The goal is a density of 5.180 g/cm³ for Ba3TiAl2O8 (Cm), give or take 0.005 g/cm³. The question is what biaxial strain in the (001) plane gets there. We use PBEsol calculations in GPAW 26.7.0 to find out. Runs were possible at a fixed set of settings only. These were -1, -0.5, 0, +0.5 and +1 %.

We start at 0 %. The result is 5.203 g/cm³. The search tries +1 % next and gets 5.154 g/cm³. The reason for this choice is simple. The value was too high, and stretching a crystal usually lowers its density.

A linear estimate puts the target at roughly +0.47 %. We try +0.5 %, the nearest setting, and get 5.178 g/cm³. That meets the target of 5.180 g/cm³, so the search is over.